The maximum zone-centre vibration frequency of CdTe (zinc blende) is to be brought to 148.2 cm⁻¹, within 0.2 cm⁻¹, by adjusting the share of Cd replaced by Hg. All runs use PET-OMAD-S in UPET. Calculations are available only at the following settings: 0, 25, 50, 75 and 100 %.

At 100 %, the initial calculation yields 130.6 cm⁻¹. An extreme setting was used for the first run, and the resulting value fell short of the target. The remaining settings all lie on one side of it. Of these, 75 % came next and gave 142.4 cm⁻¹. Because the previous step fell short, the search proceeds further, to 25 %. The value obtained is 147.5 cm⁻¹. The direction was correct, though the step was too small. At 0 %, further on, the value is 148.1 cm⁻¹. The target is thereby reached within the tolerance, which ends the search after a total of four runs.